For HfTi2SiO8 (Pmmm), the pressure was varied to bring the volume per atom to 10.169 Å³, within 0.010 Å³. Each run was an r2SCAN calculation in VASP 6.6.1. Calculations could be done only for the settings 0, 2.5, 5 and 7.5 GPa, and no values between or beyond these were available.

I started at 0 GPa, which gave 10.377 Å³. At this point the value was too high. From physics, pressure lowers the volume per atom. Following this, 2.5 GPa was run next and gave 10.273 Å³. A linear estimate based on the last two runs gave about 5.0 GPa. The run at the nearest available setting, 5 GPa, gave 10.174 Å³. This result was close enough to the target of 10.169 Å³, and the search was stopped after three runs.